Picking one of the crystals of space group P-4m2 by its effective electron mass

The question here is which of 10 crystals of space group P-4m2 has an effective electron mass of 0.225 mₑ, within 0.008 mₑ. The effective electron mass is calculated with PBE+D3(BJ) in GPAW, one candidate at a time. Earlier calculations give the band gap for every candidate, as follows:

\begin{tabular}{lr}
\hline
candidate & band gap (eV) \\
\hline
Al3InSb2As2 & 0.926 \\
ZnHgI4 & 1.585 \\
CdHgCl4 & 1.969 \\
Zn2SeS & 1.646 \\
CdHgBr4 & 1.760 \\
CdHgI4 & 1.506 \\
CdHgI2Br2 & 1.269 \\
Al2SbAs & 0.738 \\
MgHgBr4 & 2.059 \\
MgHgI4 & 1.805 \\
\hline
\end{tabular}

Among crystals of space group P-4m2, a larger band gap has mostly gone with a larger effective electron mass in earlier results. That helped decide which candidate to try.

I started with Al3InSb2As2, which gave 0.088 mₑ. Too low, so the search moved to a larger band gap. The next candidate, CdHgI4 with 1.506 eV, gave 0.230 mₑ. Since that is close enough to 0.225 mₑ, this crystal is the one the search was meant to find, and the search ends after two runs.